Locating a chosen Debye temperature within crystals with the antifluorite structure

I looked for a crystal among 13 crystals with the antifluorite structure with a Debye temperature of 409.8 K, within 10.0 K, calculating the Debye temperature for one candidate at a time with PET-OMat-S in UPET 0.3.1. Each candidate's volume per atom was already available from earlier calculations. I list them here.

<table>
<tr><th>candidate</th><th>volume per atom (Å³)</th></tr>
<tr><td>Mg2Sn</td><td>26.3</td></tr>
<tr><td>Cd2Pt</td><td>22.5</td></tr>
<tr><td>Ru2P</td><td>14.2</td></tr>
<tr><td>Al2Cu</td><td>16.0</td></tr>
<tr><td>Cu2C</td><td>10.2</td></tr>
<tr><td>In2Au</td><td>24.5</td></tr>
<tr><td>In2Ni</td><td>20.2</td></tr>
<tr><td>Pd2Si</td><td>15.6</td></tr>
<tr><td>Ca2Ge</td><td>31.2</td></tr>
<tr><td>Co2P</td><td>11.4</td></tr>
<tr><td>Al2Ni</td><td>15.2</td></tr>
<tr><td>Al2Co</td><td>15.1</td></tr>
<tr><td>Ga2Au</td><td>19.8</td></tr>
</table>

I picked the next candidate using a trend seen in earlier results for crystals with the antifluorite structure, where those with a larger volume per atom mostly have a lower Debye temperature.

The Debye temperature of Pd2Si, the first candidate, is 272.9 K. The value is below the target. Moving to a smaller volume per atom, I calculated Cu2C, whose volume per atom is 10.2 Å³, and found 488.6 K. Drawing a straight line through the two most recent results gives a volume per atom of roughly 12.2 Å³. I therefore calculated Co2P (11.4 Å³), the nearest candidate left, and obtained 581.4 K. Contrary to expectation, Co2P ends up further from the target, a reminder that the volume per atom is not all that counts. I continued from this point. Since the result exceeds the target, the next candidate has a larger volume per atom. I took Al2Ni (15.2 Å³) and obtained 406.7 K. With this result, the crystal meets the target value 409.8 K, and no further candidates were needed.